The goal is a density of 8.337 g/cm³ for TmYAg2 (Heusler), within 0.020 g/cm³. The setting varied is the biaxial strain in the (111) plane. Calculations use MACE-MPA-0 in MACE. Only the settings -1.5, -0.75, 0, +0.75 and +1.5 % are available for runs.

The starting setting is 0 %. The calculated value there is 8.259 g/cm³. The value so far is too low. Since stretching a crystal usually lowers its density, the next setting is taken from the side this points to. That setting is −0.75 %. It gives 8.338 g/cm³. This meets the tolerance. The workflow ends the search.